Minimum direct gap of Zn3SeS2 (P6_3mc) as a function of pressure

At which pressure does the minimum direct gap of Zn3SeS2 (P6_3mc) come to 1.89 eV? The answer is found by calculations with PBEsol in VASP. A deviation of up to 0.02 eV is accepted. The available settings are limited to 0, 2, 4, 6 and 8 GPa.

The search starts at 2 GPa. The result is 1.66 eV.

The target is higher than this result. A second point is needed to find the direction. At 4 GPa, the value is 1.75 eV.

The linear estimate through the two latest points is 7.1 GPa. Rounded to an available setting, this is 8 GPa. The calculation there gives 1.90 eV.

This value lies within the tolerance. The search is complete after three runs.

The following table summarizes every run. Rows follow the order in which the runs were made.

| pressure (GPa) | minimum direct gap (eV) |
|---|---|
| 2 | 1.66 |
| 4 | 1.75 |
| 8 | 1.90 |